**Selecting from crystals that contain copper by longitudinal speed of sound**

The task is to find, among 15 crystals that contain copper, the one with a longitudinal speed of sound of 4.1 km/s within 0.1 km/s. Calculations with PBEsol in Quantum ESPRESSO 7.5 treat the candidates one by one. The candidates and their known mean atomic masses are as follows.

| candidate | mean atomic mass (u) |
|---|---|
| AlCuIr (half-Heusler) | 94 |
| CuScO2 (R-3m) | 35 |
| CuCl (rock salt) | 49 |
| ZrZnCu2 (Heusler) | 71 |
| Al2CuRh (P4/mmm) | 55 |
| ScInCu2O4 (P-3m1) | 44 |
| YCu (CsCl type) | 76 |
| CoCu (P4/nmm) | 61 |
| CuPN2 (I-42d) | 31 |
| CuAu7 (Fm-3m) | 180 |
| Al2CoCu (P4/mmm) | 44 |
| AlCuHg2Se4 (I-4) | 101 |
| AlInCu2O4 (R-3m) | 42 |
| ScCu2Si2 (I4/mmm) | 46 |
| Ba2CuClO2 (R-3m) | 68 |

For crystals that contain copper, earlier results link a higher mean atomic mass to a lower longitudinal speed of sound in most cases. The choice of the next candidate follows this trend.

1. AlInCu2O4 comes first and gives 6.1 km/s.
2. Too high. A candidate with a higher mean atomic mass follows, namely AlCuIr at 94 u, and yields 4.2 km/s.

This crystal meets the target of 4.1 km/s, so no further candidate follows.